## Screening crystals that contain aluminium for a given minimum direct gap

Which of 11 crystals that contain aluminium has a minimum direct gap of 2.8 eV, within 0.1 eV? We compute the minimum direct gap one candidate at a time with LDA in GPAW 26.7.0. All crystal structures had been relaxed with r2SCAN before these calculations.

The mean atomic mass is already known for all candidates:

```
candidate,mean atomic mass (u)
Al2SiO5 (Cmcm),20.3
ScAl2InO6 (Cm),31.0
Mg3Sc2Al3InO12 (Cm),26.2
GaAlN2 (Cm),31.2
Al5GaAs6 (Pmm2),54.5
CdAl2O4 (spinel),32.9
Al3GaSe6 (Cm),62.4
Al2InSbAs2 (Imm2),73.4
AlGa2InP4 (Cm),50.6
YAlP2 (P3m1),44.5
LuAlO3 (R-3c),50.0
```

Following earlier results for crystals that contain aluminium, in which a higher mean atomic mass mostly came with a smaller minimum direct gap, the choice is made accordingly. The first candidate is Al2InSbAs2, with a minimum direct gap of 0.3 eV. Since the value is too low, we pick YAlP2 with its lower mean atomic mass (44.5 u) and obtain 1.5 eV. Too low. Next is ScAl2InO6, with the lower mean atomic mass of 31.0 u, giving 2.7 eV. The result is within tolerance, so this is the crystal sought, and the search ends after three runs.